At which share of Si replaced by Sn does the mean nearest-neighbour distance of Si3Ge3N8 (Pm) reach 1.7865 Å, within 0.0070 Å? I ran PBEsol+D3 calculations in SIESTA 5.4.2 to find out. The runs are limited to the following settings: 0, 33.3, 66.7 and 100 %.

Starting at 33.3 % gives 1.8002 Å. Above target. To see which way to go, the next run is at 0 %, with 1.7666 Å. Neither 0 % nor 33.3 % gets within the tolerance, although the target of 1.7865 Å lies between their results and the two settings are neighbours. Closest result: 1.8002 Å, from 33.3 %. By linear interpolation the target corresponds to about 20 %.